The question is which pressure gives VMoSi3Ge (Amm2) a lattice parameter b of 4.5247 Å, within 0.0020 Å. It was answered by calculations with r2SCAN in GPAW. Calculations are available only at the following settings: 0, 1.5, 3 and 4.5 GPa.

At 3 GPa, the starting point, the result is 4.5117 Å. The value so far is too low. Since pressure usually shortens the lattice parameters, the next setting to try is 0 GPa, which gives 4.5369 Å. A straight line through the last two runs reaches the target at about 1.5 GPa. The nearest available setting is 1.5 GPa, which gives 4.5241 Å. This is within the tolerance of the target, so the search stops here after three runs.